This search targets a volume per atom of 31.8 Å³ (within 0.5 Å³) for CaMgAsBr (Pmm2), varying the pressure. All runs use PBE in VASP. Runs can be performed at 0, 1, 2 and 3 GPa, but not at any intermediate setting.

Our first run is at 0 GPa and gives 33.5 Å³. The value we have is too high, and pressure lowers the volume per atom. This places the next run at 2 GPa, which returns 24.4 Å³. With the target between the values at 0 GPa and 2 GPa, we run at 1 GPa and get 31.9 Å³. That result meets the target of 31.8 Å³ within the tolerance, and we stop after three runs. Interpolated between the runs, 31.8 Å³ is reached at roughly 1.01 GPa.

Below is a summary of every run so far, listed in the order they were done.

| pressure (GPa) | volume per atom (Å³) |
|---|---|
| 0 | 33.5 |
| 2 | 24.4 |
| 1 | 31.9 |